I tried to determine the biaxial strain in the (100) plane at which HfSe2 (P2_1/c) reaches a density of 7.876 g/cm³, allowing a deviation of 0.020 g/cm³. All runs were done with r2SCAN in the unnamed code. The settings available to me were -2, -1, 0, +1 and +2 %, and no others.

I started at 0 % and got 7.987 g/cm³.

The value so far was too high. Since stretching a crystal usually lowers its density, I moved to +2 %, which gave 7.769 g/cm³.

I drew a straight line through my last two results, which crosses the target near +1.0 %. The nearest setting available was +1 %, giving 7.877 g/cm³.

The result is within the tolerance, which ended the search after three runs.